# Tuning the density of WMo2TeO12 (Cm) through the biaxial strain in the (001) plane

Here the task is to find which biaxial strain in the (001) plane gives WMo2TeO12 (Cm) a density of 5.018 g/cm³, within 0.007 g/cm³, and optB88-vdW calculations in CP2K 2026.2 do the work. What we have to work with is a fixed set of settings, namely -1.5, -1, -0.5 and 0 %.

Our opening run at 0 % yields 4.995 g/cm³.

What we have so far is too low. Physics helps here: stretching a crystal usually lowers its density. Following that, the next setting is -0.5 %, and it gives 5.031 g/cm³. What we end up with is a target, 5.018 g/cm³, caught between -0.5 % and 0 %, two adjacent settings whose results both miss it by more than the tolerance. Of the two, -0.5 % comes closer, giving 5.031 g/cm³, and a linear estimate between them places the target at about -0.32 %.